It is to be determined at which biaxial strain in the (010) plane a density of 9.510 g/cm³ ± 0.020 g/cm³ is obtained for Ir3Te5Se (Cm). LAK calculations are run in VASP for this. Only the settings -1.6, -0.8, 0, +0.8 and +1.6 % can be used for the runs.

The search is started at +0.8 %, where 9.614 g/cm³ results. It is known that stretching a crystal usually lowers its density. With the current value too high, the search was therefore moved to +1.6 %, which gave 9.504 g/cm³. The target of 9.510 g/cm³ is reached within the tolerance. No further settings were tried. By interpolation between runs, the exact value of 9.510 g/cm³ corresponds to about +1.556 %.